## The substitution energy across point defects in crystals that contain cobalt: a search for a set value

This search looks for a crystal with a substitution energy of 1.1 eV, within 0.1 eV, among 11 point defects in crystals that contain cobalt. Each candidate is calculated separately with r2SCAN as implemented in the unnamed plane-wave code. The change in volume per atom of each candidate is known from earlier calculations and is listed below.

| candidate | crystal structure | defect | change in volume (%) |
|---|---|---|---|
| La3Co4Sn13 | Pm-3n | In-doped, cell of 40 atoms | -0.03 |
| Zr3Co2Ni2Si5 | Pmm2 | Ru-doped, cell of 24 atoms | 1.58 |
| CoNi4Si10 | Immm | Ag-doped, cell of 30 atoms | 4.01 |
| HfCoNiSi2 | C2/m | Ga-doped, cell of 30 atoms | 0.73 |
| CoCu2SnS4 | I-42m | Sb-doped, cell of 32 atoms | 4.16 |
| Co2B | I4/mcm | Al-doped, cell of 24 atoms | 4.62 |
| AlCo | CsCl type | Ni-doped, cell of 32 atoms | 0.32 |
| In4Co7Au | P2/m | Al-doped, cell of 24 atoms | -0.84 |
| CoNi2S4 | spinel | Bi-doped, cell of 28 atoms | 8.55 |
| CoTe2 | Pnnm | Cd-doped, cell of 24 atoms | 5.36 |
| Fe2Co3Ge | P-3m1 | Cr-doped, cell of 36 atoms | -0.04 |

Among point defects in crystals that contain cobalt, a larger change in volume per atom has in earlier results mostly gone with a higher substitution energy, and the choice is made accordingly.

1. For the first candidate, In-doped La3Co4Sn13, the substitution energy comes out as -0.1 eV.
2. Since the value falls short of the target, the search moves to a larger change in volume per atom and takes Ga-doped HfCoNiSi2 (0.73 %). Its result is 1.1 eV.

The value is within the tolerance of the target, so this is the crystal that was looked for, and two runs were needed.